**On the pressure required for a chosen minimum direct gap in H2C7S6 (P-1)**

For H2C7S6 (P-1), we seek the pressure that yields a minimum direct gap of 1.40 eV to within 0.03 eV, by means of AK13 calculations in VASP. The geometries used here were obtained from earlier relaxations with HSE06+D3. The settings considered here are limited to 0, 2, 4 and 6 GPa.

The first calculation, at 0 GPa, gives 1.87 eV.

With the extreme setting yielding an excessive value in the first run, the remaining candidates all lie on a single side. The subsequent calculation at 4 GPa returns 1.38 eV.

The result agrees with 1.40 eV to within the tolerance, so the search ends here, after two runs in total.

The interpolated setting for exactly 1.40 eV is approximately 3.84 GPa.